## Which biaxial strain in the (001) plane gives ZrTiPb2O6 (I4mm) the wanted minimum direct gap

To find the biaxial strain in the (001) plane at which the minimum direct gap of ZrTiPb2O6 (I4mm) is 2.72 eV, within 0.01 eV, I ran a series of calculations with LDA in SIESTA. The crystal structures themselves had been relaxed beforehand with PBEsol. I should add that I can only run the calculations at -2.4, -1.6, -0.8 and 0 % and at nothing in between.

The first setting was 0 %, with a result of 2.54 eV. Since the starting run sat at the extreme end of the range and its result was already too low, the search could only move the other way. I tried -1.6 % next and got 2.72 eV. Since this lies within the tolerance, the search was complete after two runs.